## Zr2SN2 (P6_3/mmc): finding the strain along [1-100] under uniaxial stress that gives a target mean nearest-neighbour distance

At which strain along [1-100] under uniaxial stress does the mean nearest-neighbour distance of Zr2SN2 (P6_3/mmc) come to 2.2662 Å, within 0.0040 Å? This is determined here by calculations with r2SCAN, carried out in the unnamed code. Runs can be performed at -3, -1.5, 0, +1.5 and +3 %, and at no settings in between.

The search begins at 0 %, with a result of 2.2729 Å. At this point the result is too high. It is known that stretching a crystal usually moves its atoms apart. This points the search toward -1.5 %, where the value is 2.2552 Å. Both neighbouring settings, -1.5 % and 0 %, miss the tolerance, although the target of 2.2662 Å lies between their results. The search therefore reports 0 % as the closest, with 2.2729 Å. Interpolating linearly between the two results gives an estimate of about -0.6 %.